## Finding the biaxial strain in the (001) plane that gives a target volume per atom for AgAuHg2 (Pmm2)

For AgAuHg2 (Pmm2), I searched for the biaxial strain in the (001) plane that gives a volume per atom of 18.653 Å³ within 0.007 Å³, using PBEsol in the unnamed plane-wave code. Only -2.25, -1.5, -0.75 and 0 % can be run, and nothing in between.

Starting at 0 % gives 18.776 Å³.

The last value is too high, and stretching a crystal usually gives it more volume. The next setting is therefore -1.5 %, with a result of 18.648 Å³. This meets the target within the tolerance. Total: two runs.